# Which pressure gives AlH3 (R-3c) the change in volume per atom we want?

For AlH3 (R-3c), which pressure gives a change in volume per atom of -9.65 %, within 0.70 %? I find out by running PBEsol calculations in VASP. I can only run the calculations at 5, 10, 15 and 20 GPa, so the answer must be picked from these settings.

I begin with 15 GPa, which yields -20.42 %. This is too low, and one run does not tell me which way to go. So I make a second run at 5 GPa, which gives -9.86 %. Close enough: the search finishes here, after two runs in total.